Share of In replaced by Ga as a handle on the mean nearest-neighbour distance of In2SeS (P-6m2)

We look for the share of In replaced by Ga at which In2SeS (P-6m2) has a mean nearest-neighbour distance of 2.5190 Å, within 0.0090 Å, using LDA in CP2K. Only the settings 0, 25, 50, 75 and 100 % are available for runs.

The search begins with a run at 75 %, which gives 2.4312 Å. The result lies too low. A single run shows no direction, so we add one at 50 %, giving 2.4778 Å. A straight line through the last two runs reaches the target at about 28 %. The nearest available setting is 25 %, which gives 2.5247 Å. The result lies within the tolerance, and the search is done after three runs.